## How the lattice parameter b of RuP2 (Pnnm) depends on share of P replaced by Ge

The question is at which share of P replaced by Ge the lattice parameter b of RuP2 (Pnnm) reaches 5.9156 Å, within 0.0050 Å. I answered it with PET-MAD-S 1.6 calculations in UPET. The settings available to me are 0, 6.25, 12.5 and 25 %, and nothing in between.

At 12.5 %, the first result is 5.9572 Å. That is too high. One run doesn't show which way to go, so I made a second one at 0 %. It gives 5.9075 Å. The target is bracketed by 0 % and 12.5 %. A run at 6.25 %, between the two, gives 5.9302 Å. I ran out of settings to try. The target of 5.9156 Å is bracketed by 0 % and 6.25 %, which sit next to each other. Neither result is close enough. The best available is 0 %, at 5.9075 Å. Drawing a straight line between the two results, the target would fall at about 2.2 %.